At which pressure does the volume per atom of GeSn5C4 (R3m) reach 17.61 Å³, within 0.07 Å³? SevenNet-0 calculations in SevenNet 0.13.0 answer this. Calculations are available only at the following settings: 0, 2.5, 5 and 10 GPa.

Starting at 0 GPa, the value comes out as 18.39 Å³.

The result is too high, and because pressure lowers the volume per atom, the next setting is 5 GPa. It yields 17.62 Å³.

The result meets the target of 17.61 Å³ within the tolerance, so no further run is needed. The search took two runs.